The question here is at which thickness of a film with (100) faces the mean nearest-neighbour distance of TiSi (Cmmm) reaches 2.631 Å, within 0.001 Å, and calculations with MACE-MPA-0 in MACE are used to answer it. Runs are possible at no settings other than 5.4, 7.2, 9 and 10.8 Å, so the question can be answered only to within the spacing of this set.

A first calculation at 5.4 Å yields 2.661 Å. The search began at an end of the available settings, where the result proved too high. With every remaining option on the opposite side, the natural next step was 9 Å, and it produced 2.631 Å. This lies within the tolerance, and the search ends here.